## Matching a target minimum optical phonon frequency among crystals of space group P-3m1

The aim is to find, among 8 crystals of space group P-3m1, one with a minimum optical phonon frequency of 148 cm⁻¹, to within 2 cm⁻¹. Candidates are calculated one after another with HSE06, using the unnamed plane-wave code. The mean atomic mass of each candidate is already known and is listed below.

| candidate | mean atomic mass (u) |
|---|---|
| Al3Pd2 | 58.8 |
| Nb4W5 | 143.4 |
| Ta2VC3 | 74.8 |
| Al3Ni2 | 39.7 |
| Y2Se3 | 82.9 |
| Zr2VC3 | 44.9 |
| Al3Pt2 | 94.2 |
| Y2O3 | 45.2 |

Among crystals of space group P-3m1, a higher mean atomic mass has mostly gone with a lower minimum optical phonon frequency in earlier results. The search uses this to pick candidates. First calculated: Ta2VC3, giving 105 cm⁻¹. The value falls short, so the next choice is Al3Ni2, with a lower mean atomic mass of 39.7 u. It comes out at 207 cm⁻¹. A linear estimate through the last two points gives a mean atomic mass of about 60.0 u. The remaining crystal closest to that is Al3Pd2, at 58.8 u. It comes out at 148 cm⁻¹. Al3Pd2 comes out at 148 cm⁻¹, close enough to 148 cm⁻¹. In total three runs were needed.